## Search over biaxial strain in the (010) plane for a target in-plane stress in Ba2SiO4 (Pnma)

Search log for Ba2SiO4 (Pnma): which biaxial strain in the (010) plane gives an in-plane stress of −2.345 GPa, with a tolerance of 0.200 GPa? Each point is a PET-OMAD-S calculation in UPET. Runs can be done at -1.5, -0.75, +0.75 and +1.5 % only.

First run at +1.5 %: 1.976 GPa.

With the value too high and the fact that more stretching needs more tensile stress, +0.75 % is the next setting to run. It yields 1.035 GPa.

Fitting a straight line to the last pair of runs points to about −1.94 %. At −1.5 %, the nearest setting on offer, the result is −2.353 GPa.

That is within tolerance, so the search stops here.

Below is the full list of runs, kept in the order in which they were done.

```
strain (%)  in-plane stress (GPa)
1.5                         1.976
0.75                        1.035
−1.5                       −2.353
```